Using r2SCAN in the unnamed code, runs on ScAlIn4N6 (P3m1) are made at several values of share of N replaced by As until the volume per atom comes to 22.760 Å³, within 0.700 Å³. Only the settings 0, 33.3, 66.7, 83.3 and 100 % were available for the calculations.

The initial run at 83.3 % returned 25.178 Å³. The value exceeds the target, and one run alone does not indicate the direction. A second run at 100 % gave 27.525 Å³. According to a linear estimate based on the last two runs, the target lies at about 66 %. The nearest possible setting is 66.7 %, and it gave 22.700 Å³. This result falls within the accepted tolerance around the target of 22.760 Å³. No further setting was tested.